Which of these 11 crystals that contain platinum has a Fermi velocity of 5.242 ×10⁵ m/s, within 0.200 ×10⁵ m/s? We calculate the Fermi velocity one candidate at a time with PBEsol in Quantum ESPRESSO. Here is the volume per atom of each candidate, as found in earlier calculations.

```
candidate    structure  volume per atom (Å³)
TiPtN2            R-3m                10.227
NiPtTe2            R3m                20.864
MnPt2Sb        Heusler                16.469
FeCoPt2        Heusler                13.319
VPt3        Cu3Au type                14.434
AlCoNiPt          Pmmm                12.214
PtS        zinc blende                19.007
CuHgPt2        Heusler                15.284
FeNi2Pt           P2/m                11.999
La2AuPt           Amm2                25.418
PdPt         CsCl type                14.880
```

For crystals that contain platinum, earlier results point to a pattern: when the volume per atom is larger, the Fermi velocity is mostly higher as well. We choose candidates with that in mind. For VPt3, the first candidate, the Fermi velocity is 2.692 ×10⁵ m/s. Too low, which points to a larger volume per atom. NiPtTe2, at 20.864 Å³, gives 6.709 ×10⁵ m/s. The linear estimate from the last two results is a volume per atom of about 18.516 Å³. Of those left, PtS is nearest at 19.007 Å³: 6.090 ×10⁵ m/s. From the last two results, a straight line gives a volume per atom of about 16.463 Å³. Closest among the rest is MnPt2Sb at 16.469 Å³, which gives 5.627 ×10⁵ m/s. A straight line through the last two results puts the target at a volume per atom of about 14.359 Å³. The nearest remaining candidate is PdPt, at 14.880 Å³, and it gives 5.150 ×10⁵ m/s. This is the crystal we were after, found after five runs.